Dependence of the in-plane stress of BaSrTi2O6 (Amm2) on biaxial strain in the (010) plane

This section determines the biaxial strain in the (010) plane at which the in-plane stress of BaSrTi2O6 (Amm2) reaches 2.6 GPa, within 0.3 GPa, using PBEsol calculations in VASP. Runs can be carried out at -1, -0.5, +0.5 and +1 %, and at no other setting.

A first calculation at +0.5 % yields 1.7 GPa. The value obtained so far is too low. Since more stretching needs more tensile stress, the next run uses +1 %, which gives 3.3 GPa. No available setting meets the target within the tolerance. The target of 2.6 GPa lies between the results for the neighbouring settings +0.5 % and +1 %, but neither result is close enough. The nearest is +1 %, with 3.3 GPa, and a linear interpolation between the two reaches the target at about +0.78 %.